# Adjustment of biaxial strain in the (001) plane to reach the required in-plane stress of TiTaNbCo9 (P4mm)

At which biaxial strain in the (001) plane does the in-plane stress of TiTaNbCo9 (P4mm) come to -7.7 GPa, within 0.7 GPa? PBE calculations in VASP were used to find out. The calculations could be set up at -2, -1, +1 and +2 % and at no other settings.

The search started at -1 %, which gave -3.8 GPa.

It was known that more stretching needs more tensile stress. As the current value was too high, the search moved to -2 %, which gave -7.8 GPa.

The run at -2 % gave -7.8 GPa, which met the target of -7.7 GPa. In total, two runs were needed.

By interpolating between the runs, -7.7 GPa itself corresponded to roughly -1.98 %.